For BN (P6_3/mmc), we need the strain along [11-20] under uniaxial stress at which its mean nearest-neighbour distance comes to 1.451 Å within 0.001 Å. We find it with rev-vdW-DF2 runs in Quantum ESPRESSO. Any run has to use one of -1.5, -1, -0.5 and 0 %.

At −0.5 %, the first result is 1.447 Å.
It is known that stretching a crystal usually moves its atoms apart. As the current value is too low, the search moves to 0 % and obtains 1.451 Å.
Since this falls within the tolerance, no further run is needed.